At which biaxial strain in the (0001) plane does the volume per atom of Sc2Ni2SnS (R3m) equal 17.35 Å³, within 0.05 Å³? PET-OMat-S calculations in UPET are used to answer this. Runs are available at -2, -1, 0, +1 and +2 % and at no intermediate or further settings.

The first run, at -2 %, gives 17.11 Å³. The result so far is too low. Since stretching a crystal usually gives it more volume, the next run used -1 %, which gave 17.35 Å³. This meets the target: at -1 %, the value is 17.35 Å³.